### On the biaxial strain in the (0001) plane required for a chosen minimum direct gap in Mg2SiGeO6 (R3)

The task is to determine the biaxial strain in the (0001) plane that brings the minimum direct gap of Mg2SiGeO6 (R3) to 4.629 eV ± 0.020 eV, by calculations with LDA in VASP. Calculations are available only at 0, +0.5, +1 and +1.5 %.

Run one is made at 0 % and gives 5.085 eV. A value too high at the extreme setting leaves settings on one side only. Of these, +0.5 % comes next. Its result is 4.932 eV. A linear estimate from the last two results puts the target near +1.49 %. The closest setting available, +1.5 %, gives 4.621 eV. This is within the tolerance, and the search ends.